The target is an interlayer binding energy of 0.2375 J/m², within 0.0050 J/m², and the candidates are 10 sheets that contain selenium. Calculations with r2SCAN+D3(BJ) in GPAW are run for one of them at a time. The table below gives the layer spacing of the candidates, as found in earlier calculations.

```
candidate,form,layer spacing (Å)
GaInTeSe,"parallel, Te over In",8.48
Bi2Te2Se,"parallel, Te over Se",11.23
Ga2TeSe,"turned 180°, Te over a hollow",8.24
In2SeS,"parallel, S over a hollow",8.32
GeSe2,"parallel, Se over a deeper Se",6.21
BiSbSe3,"parallel, Se over Sb",9.94
Al2SeS,"parallel, Se over Al",8.09
GaSe,"parallel, Se over Se",8.72
SnSeS,"parallel, S over S",6.11
TiSe2,"parallel, Se over a deeper Se",6.08
```

Earlier results for sheets that contain selenium show that those with a larger layer spacing mostly have a lower interlayer binding energy, and this guides the choice.

The search begins with GaSe, whose interlayer binding energy turns out to be 0.1611 J/m².

The result falls short of the target. Next comes GeSe2, with a smaller layer spacing of 6.21 Å, and it gives 0.3051 J/m².

Too high. The next candidate, Ga2TeSe, has a larger layer spacing of 8.24 Å and gives 0.2421 J/m².

This is the crystal we were looking for, and the search ends here.